Calculations with SevenNet-0 in SevenNet 0.13.0, done one candidate at a time, are used to find which of 10 crystals that contain silver has a maximum zone-centre phonon frequency without LO shift of 380.0 cm⁻¹ within 10.0 cm⁻¹.

Each candidate's mean atomic mass, known beforehand, is given in the following table.

| candidate | structure | mean atomic mass (u) |
|---|---|---|
| InAgAu2 | I-4m2 | 154 |
| Ca2InAgO4 | P4/mmm | 46 |
| Al4AgPtRu2 | R-3m | 77 |
| AgAu2Bi | F-43m | 178 |
| YAgSO | I-4m2 | 61 |
| Ti2Cu3Ag | P3m1 | 66 |
| CoAg2GeSe4 | Pmn2_1 | 83 |
| Al4NiAgIr2 | Cmmm | 82 |
| In2NiAgPd | P3m1 | 101 |
| ZnAg2PbS4 | I-42m | 77 |

Among crystals that contain silver, a higher mean atomic mass has mostly gone with a lower maximum zone-centre phonon frequency without LO shift in earlier results, and the search uses this to choose.

For Al4AgPtRu2, the first candidate, the calculation gives 281.2 cm⁻¹.

With the result too low, YAgSO is chosen for its lower mean atomic mass of 61 u. It returns 385.9 cm⁻¹.

The search ends here, since this crystal meets the target of 380.0 cm⁻¹.